Screening sheets that contain bromine for a target value of electron affinity

The question here is which of 11 sheets that contain bromine has an electron affinity of 5.2 eV, within 0.1 eV. The electron affinity is calculated with rev-vdW-DF2 in Quantum ESPRESSO 7.5, for one candidate at a time.

For each of the candidates, the band gap has been determined in previous calculations. The values are as follows.

```
candidate,form,band gap (eV)
WBr2O2,single layer,0.7
Al2InTlBr8,single layer,2.4
CdPbBr4,2 layers,2.7
InBr3,2 layers,2.6
Cd3Br4Cl2,2 layers,3.0
WMoBr4O4,2 layers,0.9
InBr,2 layers,1.5
GaSBr,2 layers,1.3
CdBr2,"parallel, Br over Cd",2.9
PbBrF,2 layers,2.7
Ge2PBr,single layer,1.2
```

Earlier results for sheets that contain bromine show that those with a larger band gap mostly have a smaller electron affinity. This guides the choice among the candidates.

The search starts with InBr, and the result is 3.2 eV. To raise the result, a crystal with a smaller band gap is chosen, namely WBr2O2 at 0.7 eV, and it yields 6.3 eV. Taking the last two results as lying on a straight line, one expects the target near a band gap of 1.0 eV. We therefore calculate WMoBr4O4, whose band gap of 0.9 eV is the closest left, and obtain 6.0 eV. A straight line through the last two results puts the target at a band gap of about 1.4 eV. Of the candidates left, GaSBr comes nearest, with 1.3 eV, and it gives 5.2 eV. That agrees with 5.2 eV within the tolerance, so this crystal is the one we were looking for.